The strain along [001] under uniaxial stress required for Al8CuPtIr2 (C222) to have a volume per atom of 15.659 Å³, within a tolerance of 0.010 Å³, is found through a series of MACE-MPA-0 calculations in MACE 0.3.16. Runs can be carried out at -1.2, 0, +1.2 and +2.4 %, and at no other setting.

Starting at 0 %, the calculation returns 15.732 Å³. Physical reasoning fixes the next step. The present value is too high, and stretching a crystal usually gives it more volume, so the search continues with -1.2 %, giving 15.655 Å³. This value lies within the tolerance of the target, so the search stops here. Interpolation between the runs places a value of exactly 15.659 Å³ at about -1.14 %.